Worked example: tuning the density of Ni3Pd (Fm-3m) through the pressure

Using GPAW 26.7.0 and PBE, we search for the pressure at which Ni3Pd (Fm-3m) reaches a density of 9.989 g/cm³ within 0.020 g/cm³. Calculations are available only at the following settings: 0, 2, 4 and 8 GPa.

The first run, at 0 GPa, gives 9.594 g/cm³. Physics tells us that pressure raises the density. With the current value too low, the search moves to 4 GPa, which gives 9.798 g/cm³.

Fitting a straight line to the last two results puts the target at roughly 7.7 GPa. Running at 8 GPa, the nearest setting, gives 9.988 g/cm³. Since this result is within the tolerance of the target, no further run is needed.